Finding the share of Se replaced by Te that gives ZnIn2Se4 (I-42m) a desired density

Calculations with r2SCAN in VASP 6.6.1 are used to determine the share of Se replaced by Te at which ZnIn2Se4 (I-42m) reaches a density of 5.373 g/cm³, allowing a deviation of 0.020 g/cm³. Calculations are available only at 0, 25, 50, 75 and 100 %, so the answer can be given only in terms of these settings.

The first setting tried is 100 %, which gives 5.541 g/cm³. The opening run used a setting at the limit of the range, and its value turned out to be too high. This left only one side of the range open, so the search moved on to 75 %, where the value was 5.479 g/cm³. From a straight line through the last two results, the target should be reached at about 32 %, and the run at the nearest available setting, 25 %, yields 5.333 g/cm³. Drawing a straight line through the two most recent runs places the target at roughly 39 %, so the next run is made at the nearest available setting, 50 %, and gives 5.409 g/cm³. The search ends without a setting that meets the tolerance. The target of 5.373 g/cm³ lies between the results at the neighbouring settings 25 % and 50 %, yet neither comes close enough, the nearer being 50 % with 5.409 g/cm³. A straight line between the two results would reach the target at about 38 %.